The question is at which biaxial strain in the (0001) plane the band gap of GeSb2Te2S2 (R3m) comes to 0.473 eV, within 0.010 eV. It was answered by calculations with rVV10 using the unnamed plane-wave code. The settings available for the runs are limited to 0, +1, +2 and +3 %.

The search was begun at 0 %, where 0.580 eV was obtained. Since the first run, at the outermost setting, gave too high a value, only one direction was left open. Accordingly, +1 % was examined next, and 0.559 eV was obtained. Since the last step approached the target without reaching it, the setting was moved further, to +2 %, yielding 0.502 eV. The last step went in the right direction but not far enough, so the next run was made further on, at +3 %. It gave 0.450 eV. The search ended without a suitable setting. The target of 0.473 eV lies between the results for the neighbouring settings +2 % and +3 %, but neither is within the tolerance. The closer of the two is +3 %, with 0.450 eV, and a straight line between the two results reaches the target at about +2.6 %.

All runs are summarized below in chronological order.

\begin{tabular}{lr}
\hline
strain (\%) & band gap (eV) \\
\hline
0 & 0.580 \\
1 & 0.559 \\
2 & 0.502 \\
3 & 0.450 \\
\hline
\end{tabular}